### Searching among crystals of space group Cm for a wanted bulk modulus

Using PBEsol in the unnamed plane-wave code, we calculate the bulk modulus of one candidate at a time, looking among 15 crystals of space group Cm for one that gives 80.36 GPa within 7.00 GPa.

The following table collects the mean nearest-neighbour distance of each candidate from earlier calculations.

```
candidate      mean nearest-neighbour distance (Å)
ZrTiPb2O6                                     2.01
Ti4Al3Si5                                     2.56
AlGa2In3As3P3                                 2.47
ZnCd3HgSe5                                    2.56
Al4SbAs3                                      2.48
CdCu2SiSeS3                                   2.25
Zn2AlAgSe3S                                   2.36
Y2Al3SiSn                                     2.73
AlGa3GeSb2Te                                  2.53
MgZn4CdO6                                     1.98
Ge3Sn3Te3Se2S                                 2.81
B2PN                                          1.68
Al3InB2P6                                     2.16
Zr3HfTi2N6                                    2.18
In7AsP6                                       2.55
```

Earlier results tell us something helpful about crystals of space group Cm: those with a larger mean nearest-neighbour distance mostly have a lower bulk modulus. We let this guide the search.

First up is Zr3HfTi2N6, for which we obtain 270.49 GPa. Too high. The next candidate should have a larger mean nearest-neighbour distance, so we take Ge3Sn3Te3Se2S, at 2.81 Å, and get 43.04 GPa. From a linear estimate through the last two points, the target lay near a mean nearest-neighbour distance of 2.71 Å. The nearest candidate left was Y2Al3SiSn, with 2.73 Å. Its result was 81.27 GPa. This lies within the tolerance, so the search ends with this crystal.